### Search for the biaxial strain in the (001) plane that yields a target density in ZrHfTi2Mo2N6 (Pm)

The biaxial strain in the (001) plane required for the density of ZrHfTi2Mo2N6 (Pm) to reach 8.73 g/cm³, within a tolerance of 0.02 g/cm³, is located by a series of PET-OMAD-S runs in UPET. The accessible settings were limited to -2, -1, 0, +1 and +2 %, and no intermediate values were considered.

A value of 8.64 g/cm³ results from the initial calculation at 0 %. The value obtained so far was too low. Since stretching a crystal usually lowers its density, the search was moved to -2 %, where 8.80 g/cm³ was obtained.

A straight line through the last two runs reaches the target at about -1.1 %. The nearest available setting, -1 %, gives 8.72 g/cm³. This result is within the tolerance, so the search was concluded.